The task is to find the biaxial strain in the (0001) plane at which the mean nearest-neighbour distance of In2Ni3Au (P6/mmm) reaches 2.567 Å, within 0.002 Å. Calculations with r2SCAN in VASP answer it. Only -2.4, -1.6, -0.8 and 0 % can be used. Other settings are not available for runs.

The opening run uses -0.8 %. It yields 2.581 Å.

So far the result is too high. Since stretching a crystal usually moves its atoms apart, the search moves to -1.6 %. That run gives 2.568 Å.

The target is met. The search ends here, after two runs.